Using LDA in GPAW, the density of states near the Fermi level is calculated for candidates from a set of 9 crystals that contain tungsten, one after another, until one reaches 1.16 states/eV per atom within 0.02 states/eV per atom. All structures had first been relaxed using rev-vdW-DF2, and these calculations start from the relaxed geometries. Each candidate's mean atomic mass is known beforehand and appears in the following table.

```json
[
  {"candidate": "HfWTe2Se2 (P-6m2)", "mean atomic mass (u)": 129.2},
  {"candidate": "NbWSeS3 (P3m1)", "mean atomic mass (u)": 75.3},
  {"candidate": "WMoBi2I2 (P-6m2)", "mean atomic mass (u)": 158.6},
  {"candidate": "WSn2Se3S3 (P3m1)", "mean atomic mass (u)": 83.8},
  {"candidate": "HfWSeS3 (P3m1)", "mean atomic mass (u)": 89.6},
  {"candidate": "TaWSe4 (P-6m2)", "mean atomic mass (u)": 113.4},
  {"candidate": "PtWSnS6 (P3m1)", "mean atomic mass (u)": 76.7},
  {"candidate": "ReWTeS3 (P3m1)", "mean atomic mass (u)": 99.0},
  {"candidate": "WSnSe2S2 (P2/m)", "mean atomic mass (u)": 87.4}
]
```

In earlier results for crystals that contain tungsten, those with a higher mean atomic mass mostly had a higher density of states near the Fermi level. The search relies on this trend when choosing candidates. Starting with WSn2Se3S3, the search obtains a density of states near the Fermi level of 0.21 states/eV per atom. The result lies below the target, so the search turns to WMoBi2I2, whose mean atomic mass of 158.6 u is higher. Its calculated value is 1.15 states/eV per atom. That result is within the tolerance, so this is the crystal that was sought.